**Reaching a target strain normal to the plane in Sc2GaIn2N5 (R3m) by adjusting the biaxial strain in the (0001) plane**

Which biaxial strain in the (0001) plane gives Sc2GaIn2N5 (R3m) a strain normal to the plane of 0.236 %, within 0.050 %? Calculations with MACE-MPA-0, carried out in MACE 0.3.16, settle this. The accessible settings are limited to -1, -0.5, +0.5 and +1 %.

The first setting tried is +0.5 %. It gives -0.245 %. So far the value is too low. The relevant fact is that a crystal that is stretched in a plane usually gets thinner across it. Accordingly, -1 % is tried next. Its result is 0.505 %. The last two runs define a straight line that meets the target at roughly -0.46 %. The setting -0.5 % lies closest to this. It gives 0.252 %. The target of 0.236 % is thus met within the tolerance. The search ends after three runs.